To find a crystal among 11 crystals of space group R-3c whose minimum direct gap equals 4.924 eV within 0.200 eV, we calculated the minimum direct gap candidate by candidate using WC in SIESTA.

Each candidate's mean atomic mass was known beforehand and is given in the table below.

```
candidate  mean atomic mass (u)
SrHfO3                     62.8
ZnCO3                      25.1
SrZrO3                     45.4
SrTiO3                     36.7
CaCO3                      20.0
LuBO3                      46.8
Al2O3                      20.4
MgCO3                      16.9
In2O3                      55.5
LiBiO3                     52.8
ScGaO3                     32.5
```

Earlier results for crystals of space group R-3c show that those with a higher mean atomic mass mostly have a smaller minimum direct gap, and this trend guided the choice among the candidates.

The first candidate, ScGaO3, gives a minimum direct gap of 2.969 eV. As the value lies below the target, the search continued with MgCO3, which has a lower mean atomic mass of 16.9 u and gives 5.476 eV. A straight line through the last two results puts the target at a mean atomic mass of about 20.3 u. Of those left, Al2O3 comes nearest (20.4 u), and it gives 5.929 eV. The value for Al2O3 departs further from the target, against the expected trend, so the mean atomic mass evidently does not determine the outcome on its own. We nevertheless continued the search. As the value lies above the target, the search continued with ZnCO3, which has a higher mean atomic mass of 25.1 u and gives 4.747 eV. This crystal is therefore the one sought, and the search ended after four runs.